Controlling the lattice parameter c of ScGe2SbTe5 (P3m1) by pressure

Calculations with rev-vdW-DF2 in VASP 6.6.1 serve to find the pressure that brings the lattice parameter c of ScGe2SbTe5 (P3m1) to 16.58 Å, to within 0.03 Å. Calculations are available only at 0, 2, 4 and 6 GPa, so the answer must be chosen from these settings.

At 0 GPa, the starting point, the result is 17.06 Å. The value so far is too high. Since pressure usually shortens the lattice parameters, the next run uses 4 GPa, which gives 16.63 Å.

A further step in the same direction, to 6 GPa, gives 16.50 Å, the last one having fallen short of the target. No available setting meets the target. The results for 4 GPa and 6 GPa, which are neighbouring settings, bracket 16.58 Å, but neither lies within the tolerance. The closer is 4 GPa, with 16.63 Å, and a straight line between the two results reaches 16.58 Å at about 4.8 GPa.